At which biaxial strain in the (100) plane does the minimum direct gap of ZrPtSe4 (P2/c) come to 0.384 eV, within 0.006 eV? We answer this with PBE+D3(BJ) calculations in the unnamed plane-wave code. Runs are available at -1, -0.5, 0, +0.5 and +1 % and at no other setting.

The first run, at 0 %, gives 0.436 eV. The value lies above the target. With only one run, the direction is unclear, so a second run at -0.5 % follows and gives 0.470 eV. This step goes in the wrong direction. We switch to +0.5 %, on the opposite side, and obtain 0.403 eV. The linear estimate from the last two runs points to about +0.78 %, so we run at +1 %, the closest available setting. It yields 0.371 eV. Between +0.5 % and +1 %, two adjacent settings, the result passes through 0.384 eV. Neither setting comes within the tolerance, and the search ends here. +1 % lies closest with 0.371 eV. A straight line through both results meets the target at about +0.80 %.